### Determination of the strain along [010] under uniaxial stress that yields a target maximum atomic spin moment in Hf2NbVN4 (C2/m)

For Hf2NbVN4 (C2/m), the strain along [010] under uniaxial stress is sought that yields a maximum atomic spin moment of 0.528 μB, with a tolerance of 0.006 μB. Answers are obtained from PBEsol calculations carried out with VASP. The set of settings at which runs were possible comprises -1.6, -0.8, 0, +0.8 and +1.6 % and no others.

A first calculation is made at 0 %, giving 0.490 μB. The result falls short of the target. As the direction of the dependence is not yet known, a further run at +1.6 % is performed, yielding 0.566 μB. A straight line through the last two runs reaches the target at approximately +0.80 %. The nearest available setting, +0.8 %, gives 0.524 μB. This value lies within the tolerance, and the search therefore ends after three runs.